## Finding the pressure that gives Ba2Hf2Te3Se3 (P-6m2) a target volume per atom

The question is which pressure gives Ba2Hf2Te3Se3 (P-6m2) a volume per atom of 31.36 Å³, within 0.20 Å³. Runs at several settings with PBE in VASP answer it. For reference, the available settings are 0, 1, 2, 3 and 4 GPa, and no others.

Starting at 0 GPa, the calculation gives 32.36 Å³. The value so far is too high. Since pressure lowers the volume per atom, the next run moves to 1 GPa, which gives 31.39 Å³. That is close enough to the target of 31.36 Å³, and the search stops here.